**Choosing the pressure at which Ti3NbSi2Ge2 (Pmmm) attains a required lattice parameter b**

At which pressure does the lattice parameter b of Ti3NbSi2Ge2 (Pmmm) reach 4.4321 Å, to within 0.0100 Å? Calculations with PBEsol in CP2K are used to find out. The choice of settings is limited to 0, 4, 8 and 16 GPa, and no further values can be calculated.

At 0 GPa, the starting point, the result is 4.5075 Å. So far the result is too high. Given that pressure usually shortens the lattice parameters, the setting on the side indicated is 4 GPa, and it yields 4.4292 Å. The value lies inside the tolerance, so the search finishes with two runs.